### Identifying a crystal with a prescribed Debye temperature among crystals of space group P-3m1

We searched among 12 crystals of space group P-3m1 for one with a Debye temperature of 313.8 K, within 20.0 K, calculating the Debye temperature with PET-OMat-S in UPET 0.3.1 for one candidate at a time. The candidates and their mean nearest-neighbour distance, taken from earlier calculations, are summarised in the following table.

```
candidate   mean nearest-neighbour distance (Å)
MgPb2Te2Se                                3.061
TiCrAlC                                   2.195
Ti2CrN3                                   2.096
Co3B                                      2.127
CuPd3Sn4                                  2.721
NbMnSb2                                   2.717
Sc2GaN3                                   2.211
CaGa2H2                                   1.871
CuAgSb2                                   2.748
TiMoN2                                    2.148
Ga2InN3                                   2.188
LiIrS2                                    2.470
```

Since earlier results for crystals of space group P-3m1 show that a lower Debye temperature is mostly found where the mean nearest-neighbour distance is larger, the search was directed accordingly.

1. The first candidate, TiCrAlC, gives a Debye temperature of 688.1 K.
2. This is above the target, so we turned to a crystal with a larger mean nearest-neighbour distance, namely CuAgSb2 (2.748 Å), which gives 175.8 K.
3. A straight line through the last two results puts the target at a mean nearest-neighbour distance of about 2.599 Å. Of those left, NbMnSb2 comes nearest (2.717 Å), and it gives 306.2 K.

The crystal thus meets the target of 313.8 K within the tolerance and is the one the search was aimed at.